The goal is to find the share of W replaced by Mo that brings the lattice parameter c of W3Si5Ge (Cm) to 9.636 Å, with a tolerance of 0.002 Å. Each run is a PBEsol calculation in VASP. In this exercise, calculations are limited to 0, 33.3, 66.7 and 100 %.

The calculation at 66.7 % comes out at 9.648 Å. The result is too high, but a single run cannot tell us which way to move. A second run at 33.3 % gives 9.658 Å.

Going this way made things worse. On the other side, at 100 %, the result is 9.637 Å. This lies within the tolerance of the target, so no further runs are needed.

Here are all of these runs together, in the order we carried them out.

| share replaced (%) | c (Å) |
|---|---|
| 66.7 | 9.648 |
| 33.3 | 9.658 |
| 100 | 9.637 |